We now ask at which biaxial strain in the (001) plane the strain normal to the plane of Li3Sb (Fm-3m) reaches −1.689 %, to within 0.200 %, and we answer this with calculations using PBEsol in Quantum ESPRESSO. The only settings at which we can run the calculation are -1.6, -0.8, +0.8 and +1.6 %.

The search opens with a run at −0.8 %, which gives 0.782 %. To correct a value that is too high, we use the fact that a crystal that is stretched in a plane usually gets thinner across it. It points to +0.8 % as the next setting, for which we find −0.850 %. By a linear estimate from the last two runs, the target should lie at about +1.62 %. The run at +1.6 %, the nearest setting available, gives −1.671 %. The result therefore lies close enough to the target of −1.689 %, and we stop after three runs.